The goal is a lattice parameter a of 4.7267 Å for SiGe (zinc blende), within 0.0600 Å. We vary the share of Ge replaced by C and calculate with SevenNet-l3i5 in SevenNet 0.13.0. Calculations are available only at 0, 25, 75 and 100 %.

A first run at 0 % yields 5.5927 Å. The search began at an end of the available settings. That result exceeds the target. The next candidate is 25 %, on the only side left. It yields 5.3113 Å. Drawing a straight line through the last two results points to about 77 %. At the nearest setting, 75 %, the result is 4.6877 Å. The tolerance is met, and the search ends here.